### Searching single layers that contain sulfur for a crystal of given energy above the bulk

Among 9 single layers that contain sulfur, find one with an energy above the bulk of 0.49 J/m² (tolerance 0.01 J/m²). Calculations: rev-vdW-DF2 in Quantum ESPRESSO, one candidate per run.

Here are the candidates with their mean nearest-neighbour distance, taken from earlier calculations:

| candidate | mean nearest-neighbour distance (Å) |
|---|---|
| ZnIn2S4 | 2.43 |
| HfS2 | 2.57 |
| ZrS2 | 2.57 |
| GaIn3Se2S2 | 2.51 |
| TaWTe2S2 | 2.54 |
| TiS2 | 2.44 |
| PtSn2S6 | 2.48 |
| Pt2Se3S | 2.46 |
| ZrSnS4 | 2.57 |

The choice uses a trend from earlier results for single layers that contain sulfur: where the mean nearest-neighbour distance is larger, the energy above the bulk is mostly lower.

First up: Pt2Se3S, giving 0.39 J/m².

Too low. A smaller mean nearest-neighbour distance should help, so the next candidate is ZnIn2S4, with a mean nearest-neighbour distance of 2.43 Å. It gives 0.49 J/m².

This crystal fits, so the search stops.